**Tuning the volume per atom of In3Ag3SnSb (Pm) by biaxial strain in the (010) plane**

Task: find the biaxial strain in the (010) plane at which In3Ag3SnSb (Pm) has a volume per atom of 23.789 Å³ ± 0.030 Å³, using r2SCAN in VASP. Runs can be done only at -2.4, -1.2, 0, +1.2 and +2.4 %.

A first calculation at 0 % yields 23.947 Å³. The current result is too high. Because stretching a crystal usually gives it more volume, the step goes to −1.2 %. It gives 23.809 Å³. The result is close enough to 23.789 Å³, and the search ends here.